### Which of the films with (11-20) faces has the target ionisation energy?

Using r2SCAN in GPAW, we go through 11 films with (11-20) faces one by one, looking for an ionisation energy of 1.95 eV within 0.09 eV.

From earlier calculations, the mean nearest-neighbour distance is already known for every candidate:

| candidate | crystal structure | film | mean nearest-neighbour distance (Å) |
|---|---|---|---|
| HfSiC2(11-20) | P3m1 | 8.4 Å | 1.9132 |
| CsLiS(11-20) | P6_3/mmc | 4.3 Å | 2.6073 |
| KClO3(11-20) | R3m | 5.7 Å | 1.7454 |
| GaInAs2(11-20) | R3m | 8.3 Å | 2.4901 |
| GaAlAs2(11-20) | R3m | 4.0 Å | 2.3898 |
| Ga2AsP(11-20) | R3m | 4.0 Å | 2.3317 |
| B3AsP2(11-20) | P3m1 | 8.1 Å | 1.9453 |
| AlTlAsP(11-20) | P3m1 | 12.3 Å | 2.4541 |
| ZnCdTe2(11-20) | P3m1 | 8.8 Å | 2.6477 |
| InP(11-20) | wurtzite | 8.4 Å | 2.5164 |
| Cs2O(11-20) | R-3m | 8.3 Å | 2.6680 |

Past results for films with (11-20) faces point the way: a larger mean nearest-neighbour distance has mostly come with a lower ionisation energy, and the choice follows from that.

To start, we calculate GaAlAs2(11-20) and get 5.73 eV.

The value lies above the target, and Cs2O(11-20), whose mean nearest-neighbour distance of 2.6680 Å is larger, is tried next. The result is 2.00 eV.

That matches the target of 1.95 eV, and the search ends after two runs.